# Finding the biaxial strain in the (010) plane that gives Ga2O3 (C2/m) a target band gap

For Ga2O3 (C2/m), I want the biaxial strain in the (010) plane that puts the band gap at 2.14 eV, within 0.02 eV. The runs use PBEsol in Quantum ESPRESSO. I could only run the calculations at -1.5, -0.75, 0, +0.75 and +1.5 %.

Starting at 0 %, I get 2.24 eV. Too high so far. Since a single run does not fix the direction, I run at -1.5 % as well and get 2.36 eV.

A linear estimate gives about +1.25 %. The nearest setting to that is +1.5 %, where the result is 2.05 eV. From a straight line through the last two points, the target should lie at about +0.63 %. The closest setting I can use is +0.75 %, and it gives 2.15 eV. The target is met at +0.75 %, with 2.15 eV, after four runs.